The aim was to find the share of W replaced by Mo at which the lattice parameter b of W2Te3Se (single layer) reached 6.1142 Å within 0.0030 Å. This was determined from PBEsol calculations in VASP 6.6.1. The grid of settings comprised 0, 25, 50, 75 and 100 % only.

Starting at 25 %, we obtained 6.1018 Å. A second run was needed to determine the direction, because the value was too low. At 75 % it gave 6.1144 Å.

This agreed with the target of 6.1142 Å within the tolerance, and no more runs were needed after two runs. An interpolation of the results indicated that exactly 6.1142 Å would be obtained at roughly 74.2 %.